Matching a required electron affinity within a set of films that contain aluminium

Among 13 films that contain aluminium, the search looks for one with an electron affinity of 3.81 eV, within 0.10 eV. Each candidate is calculated separately with PBEsol in VASP 6.6.1. The table below collects the mean nearest-neighbour distance of all candidates, as obtained in earlier calculations.

| candidate | crystal structure | film | mean nearest-neighbour distance (Å) |
|---|---|---|---|
| AlGaInN3(010) | Cm | 14.7 Å | 1.922 |
| Al3In2N5(001) | – | 10 Å, In at the surface | 2.028 |
| Al3SbAs2(100) | Imm2 | 10.3 Å | 2.481 |
| Sc2AlIn2N5(010) | Imm2 | 9.1 Å | 2.172 |
| NaLiAl2O4(010) | C2/m | 7.1 Å | 1.905 |
| GaAlN2(11-20) | R3m | 7.8 Å | 1.858 |
| LiAlO2(001) | P4_12_12 | 7.8 Å | 1.759 |
| Al5InAs6(010) | Cm | 6.1 Å | 2.465 |
| Al3Ga2P5(010) | Cm | 5.8 Å | 2.338 |
| Al2GaN3(010) | Imm2 | 4.7 Å | 1.834 |
| TaAlO4(100) | C2/m | 17.4 Å | 1.865 |
| AlGaAsP(11-20) | – | 8 Å, As at the surface | 2.354 |
| ScAlN2(11-20) | P3m1 | 10.0 Å | 1.905 |

In films that contain aluminium, the electron affinity is mostly larger when the mean nearest-neighbour distance is larger, as earlier results show. The search uses this trend to pick candidates. For TaAlO4(100), the first candidate, the result is 3.92 eV. To lower the result, the search moves to a smaller mean nearest-neighbour distance, choosing Al2GaN3(010) (1.834 Å). Its result is 3.87 eV. With this value inside the tolerance, the crystal is the one sought, and the workflow finishes after two runs.